# Worked example: choosing from crystals that contain germanium by minimum direct gap

We are given 8 crystals that contain germanium and wish to find one whose minimum direct gap lies within 0.1 eV of 3.1 eV. The minimum direct gap is computed for a single candidate at a time, with LDA+U in SIESTA. The crystal structures had been relaxed beforehand with PBE.

We start from the following table, which gives the known mean atomic mass of each candidate.

```
candidate         mean atomic mass (u)
Zr2HfGeO8 (P2/m)                  46.8
GeO2 (P3_221)                     34.9
HfTi2GeO8 (P2/m)                  39.6
HfSi2GeN4O2 (P1)                  39.5
HfGeSn2O8 (P2/m)                  51.4
Si2GeO6 (C2)                      25.0
HfSi2GeO8 (P2/m)                  36.3
Ge2N2O (Cmc2_1)                   37.9
```

Among crystals that contain germanium, a higher mean atomic mass has mostly gone with a smaller minimum direct gap in earlier results, and this guides which candidate to try. We begin with HfGeSn2O8, and its minimum direct gap is found to be 0.9 eV. To bring the value up, we move to HfSi2GeO8, whose mean atomic mass of 36.3 u is lower. Its result is 1.6 eV. The target has not been reached, and so the next choice is Si2GeO6, with a lower mean atomic mass (25.0 u). This gives 4.3 eV. The result is above the target. The next candidate should have a higher mean atomic mass, and GeO2, at 34.9 u, gives 3.1 eV. So this is the crystal we were seeking, and no further candidates need be examined.